To identify which of 16 films with (0001) faces that contain nickel has a work function of 4.5 eV within 0.1 eV, we calculate the candidates one at a time with PBE in VASP.

We collect the mean nearest-neighbour distance of the candidates, taken from earlier calculations, in the following table.

| candidate | crystal structure | film | mean nearest-neighbour distance (Å) |
|---|---|---|---|
| Fe3Ni2(0001) | R-3m | 8.2 Å | 2.348 |
| Al3Ni2(0001) | P-3m1 | 4.9 Å | 2.445 |
| Fe2Ni2Ru(0001) | – | 8 Å, Ru at the surface | 2.380 |
| Fe2Ni(0001) | P-3m1 | 9.8 Å | 2.392 |
| Ni3Sn(0001) | P6_3/mmc | 10.6 Å | 2.553 |
| Mg3Ni2O5(0001) | – | 11 Å, Ni at the surface | 2.034 |
| Ga3Ni2(0001) | P-3m1 | 14.8 Å | 2.453 |
| NiPdIr(0001) | – | 13 Å, Pd at the surface | 2.591 |
| CoNiRe6(0001) | – | 9 Å, Co at the surface | 2.589 |
| In3Ni2(0001) | P-3m1 | 16.1 Å | 2.669 |
| NiPtRe6(0001) | – | 9 Å, Pt at the surface | 2.610 |
| HfNi3(0001) | P6_3/mmc | 8.6 Å | 2.547 |
| NiPdRe6(0001) | – | 9 Å, Pd at the surface | 2.603 |
| Fe2Ni2W(0001) | – | 8 Å, W at the surface | 2.353 |
| Fe2Ni9Pt(0001) | P-3m1 | 18.6 Å | 2.498 |
| NiRu(0001) | – | 9 Å, Ni at the surface | 2.534 |

Earlier results for films with (0001) faces that contain nickel show that those with a larger mean nearest-neighbour distance mostly have a larger work function, and this trend guides the choice among the candidates. We start with Ni3Sn(0001), whose work function comes out at 4.7 eV. The value exceeds the target, and we choose Fe2Ni9Pt(0001), whose mean nearest-neighbour distance is smaller at 2.498 Å. It gives 5.0 eV. Contrary to the rule of thumb, Fe2Ni9Pt(0001) lands further from the target, which shows that mean nearest-neighbour distance is not all that counts. The search goes on. Since the result is too high, the next candidate has a smaller mean nearest-neighbour distance. For Fe2Ni2W(0001) (2.353 Å), we obtain 3.7 eV. The straight line through the last two results meets the target at a mean nearest-neighbour distance of about 2.442 Å, so Al3Ni2(0001), with 2.445 Å, comes next. It gives 4.4 eV. The result identifies this crystal as the one sought.